Tuning the density of C (P6_3/mmc) by biaxial strain in the (0001) plane

The study seeks the biaxial strain in the (0001) plane at which C (P6_3/mmc) has a density of 2.336 g/cm³, within 0.005 g/cm³. We run rev-vdW-DF2 in VASP 6.6.1 to find it. Runs are available at -1, -0.5, 0, +0.5 and +1 % and at no other setting.

The first run, at -0.5 %, gives 2.308 g/cm³.

The value so far is too low. Since stretching a crystal usually lowers its density, the search moves to -1 %, which gives 2.334 g/cm³. The result lies within the tolerance, which ends the search after two runs.